At which shear strain between [100] and [010] does the band gap of Ge4TeSe2S (Pm) reach 0.559 eV, within 0.004 eV? We answer this with rev-vdW-DF2 calculations in Quantum ESPRESSO. The choice of settings is limited to 0, +1.12, +2.25 and +3.38 %.

Starting at +1.12 % gives 0.643 eV. Too high, but a single point does not tell the direction. The second run, at 0 %, gives 0.646 eV. The last step went the wrong way. The next run, on the other side at +3.38 %, gives 0.557 eV. The result lies within the tolerance, and the target of 0.559 eV is met after three runs. An interpolation between the runs places exactly 0.559 eV at about +3.33 %.